A minimum direct gap of 3.816 eV, within 0.200 eV, is looked for among 13 crystals that contain potassium. Candidates are calculated singly with LDA in GPAW. Prior to these calculations, the structures were relaxed with r2SCAN.

The table below gives the known mean atomic mass of every candidate.

| candidate | mean atomic mass (u) |
|---|---|
| K6ZnTe4 (P6_3mc) | 74 |
| KCaCO3F (P-6m2) | 23 |
| K3ScCl6 (Fm-3m) | 37 |
| K5AgSe3 (P-62m) | 60 |
| KSn2I5 (I4/mcm) | 114 |
| K3SbCl6 (Fm-3m) | 45 |
| KFeSe2 (C2/c) | 63 |
| KScHf2O6 (Amm2) | 54 |
| KAlSiO4 (P6_3) | 23 |
| KYSn2O6 (Amm2) | 46 |
| K2SnI6 (P4/mnc) | 106 |
| KLaHf2O6 (P4/mmm) | 63 |
| KCl (rock salt) | 37 |

The candidates were chosen with the help of a trend seen in earlier results for crystals that contain potassium: where the mean atomic mass is higher, the minimum direct gap is mostly smaller.

KFeSe2 is calculated first, and its minimum direct gap comes out as 0.490 eV. The result is below the target. KCaCO3F, whose mean atomic mass is lower (23 u), is calculated next, and 4.100 eV is obtained. Too high a value is found, so the search moves to a higher mean atomic mass. For K3ScCl6, with 37 u, 3.899 eV is obtained. This crystal is therefore the one that was sought, and the search ends after three runs.